Target: volume per atom of GaP (R-3m) equal to 20.74 Å³, tolerance 0.05 Å³. Variable: biaxial strain in the (11-20) plane. Method: r2SCAN+D4. Program: the unnamed code. Runs are available only at the following settings: -1, 0, +1 and +2 %.

At -1 %, the calculated value is 19.80 Å³. The current result is too low. It is known that stretching a crystal usually gives it more volume. Accordingly, +1 % is chosen next. Result: 20.42 Å³. A straight line through the last two runs reaches the target at about +2.0 %. The nearest available setting is +2 %, which gives 20.74 Å³. This is within the tolerance, and the search ends.